### Tuning the volume per atom of CsRbHf2Cu2N4 (I-42m) by biaxial strain in the (001) plane

For CsRbHf2Cu2N4 (I-42m), the biaxial strain in the (001) plane that gives a volume per atom of 19.29 Å³, within 0.02 Å³, is sought with optB88-vdW calculations in CP2K. Only the settings 0, +0.5, +1 and +1.5 % are available for runs.

At 0 %, the result is 19.13 Å³. The value so far is too low. Since stretching a crystal usually gives it more volume, the next run uses +0.5 %, which gives 19.28 Å³. This is within tolerance of the target, 19.29 Å³, and the search ends after two runs.